A volume per atom of 28.30 Å³, within 0.10 Å³, was sought for InTlSe2 (I4/mcm) by varying the share of In replaced by Ga. All runs were performed with r2SCAN in VASP. Only the values 0, 25, 50, 75 and 100 % can be sampled in the calculations.

A first run was made at 50 % and gave 27.81 Å³.

As the value was too low and the direction of change was not yet known, a second run was made at 100 %. It gave 26.70 Å³.

According to a straight line through the two latest results, the target lies at about 28 %. At 25 %, the nearest possible setting, 28.36 Å³ was obtained.

This result is within the tolerance, so the search was concluded.